For Cs3AuS (Pm-3m), the width of the top valence band is to be brought to 1.44 eV, within 0.07 eV, by choosing the pressure. Calculations with PBE in the unnamed plane-wave code at different settings settle the question. Here the available settings are -1, 0, 0.3, 0.7, 1.5, 3, 5 and 7.5 GPa, and results exist for no others.

Starting at 0 GPa, the result is 1.06 eV. This is too low, and with a single run it is not clear which way to go, so a second run is made at −1 GPa. It gives 0.74 eV.

A straight line through the last two runs reaches the target at about 1.19 GPa. The nearest available setting is 1.5 GPa, which gives 1.40 eV. This meets the target of 1.44 eV within the tolerance, which ends the search.